Screening antimony-doped crystals that contain sulfur by substitution energy

The aim is to find, among 13 antimony-doped crystals that contain sulfur, one with a substitution energy of 2.694 eV, give or take 0.100 eV. Candidates are calculated one by one with r2SCAN in the unnamed plane-wave code.

From previous calculations, the change in volume per atom of every candidate is known. The table lists them.

| candidate | crystal structure | defect | change in volume (%) |
|---|---|---|---|
| CdAg2SiS4 | Pmn2_1 | Sb-doped, cell of 32 atoms | 2.81 |
| Mg3Pb4Se4S3 | R3m | Sb-doped, cell of 42 atoms | 0.77 |
| Ga2S3 | P6_1 | Sb-doped, cell of 30 atoms | 1.61 |
| HfSn3SeS7 | R3m | Sb-doped, cell of 48 atoms | 0.16 |
| Pb7Te2S5 | C2/m | Sb-doped, cell of 28 atoms | 0.99 |
| Cd2SeS | P-4m2 | Sb-doped, cell of 32 atoms | 1.23 |
| Al4SeC2S | I-4 | Sb-doped, cell of 64 atoms | 0.99 |
| Nb3S4 | P6_3/m | Sb-doped, cell of 28 atoms | 4.63 |
| Zn5Cd2Se2S5 | R3m | Sb-doped, cell of 42 atoms | 1.63 |
| BeS | zinc blende | Sb-doped, cell of 54 atoms | 1.88 |
| Ba4Se3S5 | P1 | Sb-doped, cell of 36 atoms | 1.35 |
| Cu2PS4 | I-42m | Sb-doped, cell of 56 atoms | 0.62 |
| In2S3 | R-3c | Sb-doped, cell of 40 atoms | 2.03 |

In earlier results for antimony-doped crystals that contain sulfur, a higher substitution energy mostly came with a larger change in volume per atom, so the change in volume per atom serves as a guide. First up is Sb-doped HfSn3SeS7, which gives 0.921 eV. Below target. Next is Sb-doped BeS, chosen for its larger change in volume per atom (1.88 %), and it gives 5.120 eV. Above target. Next is Sb-doped Cu2PS4, chosen for its smaller change in volume per atom (0.62 %), and it gives 1.049 eV. By a straight line through the two latest points, the target corresponds to a change in volume per atom of about 1.13 %. We pick Sb-doped Cd2SeS, at 1.23 %, and get 2.681 eV. That is a match, which ends the search after four runs.